We searched 11 crystals that contain tantalum for a density of states near the Fermi level of 1.184 states/eV per atom within 0.040 states/eV per atom, calculating one candidate at a time with SCAN in VASP. Relaxation of the structures was done earlier with r2SCAN.

Each candidate with its known mean atomic mass:

| candidate | mean atomic mass (u) |
|---|---|
| TaAlW4Mo2 (P4/mmm) | 141.9 |
| Ta3Mo4 (C2/m) | 132.4 |
| HfTaCN (R3m) | 96.4 |
| Ta3NbSi4 (Pmmm) | 93.5 |
| Ta3Al (P6_3/mmc) | 142.5 |
| Sr2TaFeO6 (P4/mmm) | 50.8 |
| TaAlCoCu (Pmm2) | 82.6 |
| TaCrN2 (Imm2) | 65.2 |
| TiTaCu (P4/nmm) | 97.5 |
| Ta3Nb3AlPt (R3) | 130.5 |
| Ta2WCN2 (Pm) | 97.6 |

Among crystals that contain tantalum, a higher mean atomic mass has mostly gone with a higher density of states near the Fermi level in earlier results. The choice follows this.

Starting with TaCrN2, the density of states near the Fermi level comes out as 0.519 states/eV per atom.

Below the target, hence Ta3Nb3AlPt next, whose mean atomic mass of 130.5 u is higher. Result: 1.182 states/eV per atom.

That matches 1.184 states/eV per atom within tolerance, and this crystal is the one looked for, found after two runs.